# Screening of crystals of space group Cmmm for a chosen Debye temperature

Among 13 crystals of space group Cmmm, we search for one with a Debye temperature of 135.60 K within 20.00 K. Candidates are computed one by one using SevenNet-l3i5 in SevenNet 0.13.0.

Earlier calculations give the mean nearest-neighbour distance of each candidate, as listed below.

```
candidate  mean nearest-neighbour distance (Å)
YTaO4                                    2.040
AlCu2Pt                                  2.584
Na6BrCl5                                 2.838
Hf2AlB2                                  2.242
Zr2TiSiO8                                1.905
ZrSiO4                                   1.869
Sc2GaInN4                                2.223
Sr4MgZnN4                                2.192
AlRe2B2                                  2.142
Mn3Zn4Pt                                 2.650
Ta3Nb                                    2.865
Zr2NbSiO8                                1.920
ZrNb3O8                                  2.185
```

For crystals of space group Cmmm, earlier results show that a larger mean nearest-neighbour distance mostly goes with a lower Debye temperature. This trend guides the choice of the next candidate.

For Sr4MgZnN4, the first candidate, the calculated Debye temperature is 327.77 K. A larger mean nearest-neighbour distance is needed, and AlCu2Pt (2.584 Å) is calculated next, returning 288.36 K. Next is Ta3Nb, whose mean nearest-neighbour distance of 2.865 Å is larger. Its result is 138.64 K. The result matches the target of 135.60 K, so this crystal is the one sought.